Screening crystals that contain selenium for a target band gap

One by one, 10 crystals that contain selenium can be calculated with G0W0@r2SCAN in VASP 6.6.1. The question is which of them has a band gap of 0.757 eV, within 0.080 eV. These calculations start from structures that had already been relaxed with r2SCAN. The following table lists the known mean atomic mass of each candidate.

```
candidate,mean atomic mass (u)
MgSe (P4_2/mnm),52
Ag3AsSe4 (Pmn2_1),89
ZnSe (P6_3mc),72
CaWSe4 (I4_1/a),90
AlSe (Pnnm),53
BeCu2GeTe2Se2 (C2),78
Al4SeC2S (I-4),30
Cu2HgSiSeS3 (Cm),66
BeCu2GeTe3Se (P1),84
BeCu2GeTeSe3 (P1),72
```

Among crystals that contain selenium, a higher mean atomic mass has mostly gone with a smaller band gap in earlier results, and the search uses this to pick candidates.

The first candidate is Cu2HgSiSeS3, with a band gap of 0.923 eV. Since the result is too high, the search turns to ZnSe, whose mean atomic mass is higher at 72 u. Its result is 2.556 eV. Contrary to the rule of thumb, ZnSe lands further from the target, a sign that mean atomic mass alone does not decide the outcome. We go on. Since the result is too high, the search turns to Ag3AsSe4, whose mean atomic mass is higher at 89 u. Its result is 0.802 eV. This is the crystal the search was looking for, found after three runs.